The task is to find which of 10 crystals of space group Cm has a minimum direct gap of 0.631 eV, within 0.060 eV. The minimum direct gap is calculated for one candidate at a time with LDA in CP2K 2026.2. The structures used here are those obtained from a relaxation with PBE. The following table gives the known mean atomic mass of each candidate.

```
candidate	mean atomic mass (u)
Si7SnC8	25.7
Sc3AlB2N6	22.3
Al3Ga2As3P2	50.7
Si7Ge3	41.4
B6PN5	13.8
Sc2AlIn2BN6	36.8
ZnCd3Se2S2	78.1
Na2Bi2TeS3	86.0
Y2Al3GaN6	34.4
Ge5Te4S	90.6
```

Earlier results for crystals of space group Cm show that those with a higher mean atomic mass mostly have a smaller minimum direct gap. This trend guides the choice of candidates here. For Sc3AlB2N6, the first candidate, the calculation gave 1.518 eV. The value lies above the target. The next calculation was for Al3Ga2As3P2, which has a higher mean atomic mass (50.7 u), and the result was 1.351 eV. Too high. Following the rule of thumb, Na2Bi2TeS3 was chosen next for its higher mean atomic mass of 86.0 u, and it gave 1.098 eV. As the value is too high, the search moved to a higher mean atomic mass, choosing Ge5Te4S (90.6 u). The calculation gave 0.669 eV. The result matches the target of 0.631 eV, so this is the crystal that was looked for. The search took four runs.